The question was which of 12 sheets that contain sulfur would reach an effective hole mass of 0.456 mₑ, to within 0.030 mₑ. To answer it, the effective hole mass was calculated for one candidate after another with PBE+D3(BJ), using VASP.

The following table gives the band gap of the candidates, which had been calculated earlier.

```
candidate           form  band gap (eV)
ZrHfS4      single layer          1.093
ScBiTe2S    single layer          0.872
Hf2SnS6         2 layers          1.026
Pt2Sn2SeS7      2 layers          1.130
Sn4Se5S3        2 layers          0.739
Sn5Se7S3        2 layers          0.738
SiPbCS      single layer          0.544
GeSn3Se4S4  single layer          0.573
ZrSn2S6     single layer          0.970
Ga5InSe4S2      2 layers          1.517
W2MoS6          2 layers          1.305
Mo3Se2S4    single layer          1.691
```

Earlier results for sheets that contain sulfur showed that those with a larger band gap mostly had a larger effective hole mass, and this was used to guide the choice of candidates. First, Pt2Sn2SeS7 was calculated, giving an effective hole mass of 0.955 mₑ. This was too high, so a crystal with a smaller band gap was chosen next: ZrSn2S6, whose band gap was 0.970 eV. It gave 0.346 mₑ. A linear estimate based on the last two results gave a band gap of about 0.999 eV. The closest remaining candidate, Hf2SnS6 at 1.026 eV, gave 0.438 mₑ. This was the crystal that was being looked for, so the search ended.